Among 10 crystals that contain tin, a crystal with a minimum direct gap of 2.013 eV within 0.060 eV is sought. The minimum direct gap is obtained for one candidate after another from PBEsol+D3(BJ) calculations in SIESTA. Structural relaxation was carried out in advance with PBE, not with the method used for the values reported here. Known values of the mean atomic mass for the candidates are as follows.

```
candidate  structure  mean atomic mass (u)
GeSnO4        Pmn2_1                 42.56
SnSiO4       P-42_1m                 35.13
Cs2SnPbI6     P4/mmm                135.31
MgSnAs2        I-42d                 73.21
BaAg2SnS4       I222                 75.00
Tl2SnPbI6     P4/mmm                149.61
K2SnPbI6      P4/mmm                116.55
Si7SnC8         P3m1                 25.71
Si7SnC8          R3m                 25.71
Rb2SnPbI6     P4/mmm                125.82
```

Within crystals that contain tin, earlier results show a smaller minimum direct gap for most of those with a higher mean atomic mass. This serves as a guide in choosing among the candidates.

The initial candidate is BaAg2SnS4, which gives 0.945 eV.

With the result too low, a candidate with a lower mean atomic mass is selected, namely Si7SnC8 (R3m) at 25.71 u. It yields 1.984 eV.

This crystal matches the target of 2.013 eV within the tolerance. The search ends after two runs.